Density of KNbO3 (R3m) as a function of biaxial strain in the (11-20) plane

We search for the biaxial strain in the (11-20) plane that brings the density of KNbO3 (R3m) to 4.99 g/cm³. The tolerance is 0.01 g/cm³. All runs use LDA in Quantum ESPRESSO. Calculations can be done for -4.5, -3, -1.5 and 0 % and for no other setting.

We start at -4.5 %. The result is 5.08 g/cm³. So far the result is too high. Since stretching a crystal usually lowers its density, the next run uses -1.5 %. The result is 4.90 g/cm³. A straight line through the two latest points suggests -3.0 %. Running at -3 %, as close as the settings allow, gives 4.99 g/cm³. This falls within the tolerance of the target value, 4.99 g/cm³. The search ends after three runs.